Our question is simple to state: what pressure brings the lattice parameter c of InAgCl2F2 (P4mm) to 7.7610 Å, to within 0.0200 Å? Calculations with PBE+D3(BJ) in the unnamed code will tell us. Runs are available at 0, 1, 2 and 3 GPa and at no other settings.

Starting at 3 GPa, the calculation returns 7.4642 Å. Our current value is too low. Because pressure usually shortens the lattice parameters, the next run uses 1 GPa, and the result is 7.7541 Å. We are now close enough to the target of 7.7610 Å, and the search is complete after two runs.